### Finding the strain along [0001] under uniaxial stress at which MgGeN2 (R-3m) reaches a target density

The question here is at which strain along [0001] under uniaxial stress the density of MgGeN2 (R-3m) reaches 5.443 g/cm³, within 0.005 g/cm³. Calculations with PBEsol in Quantum ESPRESSO are used to answer it. Within this work, runs are possible at -0.8, 0, +0.8 and +1.6 % and at no other settings.

With 0 % as the first setting, the result is 5.478 g/cm³. It is known that stretching a crystal usually lowers its density. With the present value too high, the next run therefore uses +1.6 %, which yields 5.406 g/cm³. A straight line through the last two runs reaches the target at about +0.78 %. The nearest available setting is +0.8 %, and it gives 5.442 g/cm³. With this value inside the tolerance, the search is complete after three runs.